**Looking through crystals that contain barium for the right electronic permittivity**

Among 9 crystals that contain barium, we looked for a crystal whose electronic permittivity came to 4.671, to within 0.030, running PBEsol in the unnamed plane-wave code for one candidate at a time.

Earlier calculations had already given us the band gap of all the candidates. They are listed here.

```
candidate              band gap (eV)
BaCaSn2O6 (P4/mmm)             1.274
BaHfAl2O6 (R32)                3.215
Ba2SrF6 (P-3m1)                6.721
BaTe (rock salt)               1.462
Ba2YTaO6 (C2/m)                3.581
BaO (NiAs type)                2.439
Ba4MgO5 (I4/m)                 2.172
Ba4Ta2O9 (P6_3/m)              4.145
BaSrZrSnO6 (P4_2/mmc)          4.356
```

Earlier results for crystals that contain barium showed that those with a larger band gap mostly had a lower electronic permittivity. We used that to guide the choice. We picked BaTe to start with, and it came out at 6.252. Since the result was above the target, we moved to a larger band gap and took Ba4Ta2O9 (4.145 eV), which gave 3.944. A straight line through the last two results put the target at a band gap of about 3.300 eV. Of the crystals left, BaHfAl2O6 came nearest, with 3.215 eV, and it gave 4.735. We drew a straight line through the last two points, which hit the target at a band gap of about 3.290 eV. The closest remaining candidate was Ba2YTaO6 (3.581 eV), and it came out at 4.691. That matched 4.671, which made this the crystal we had been after.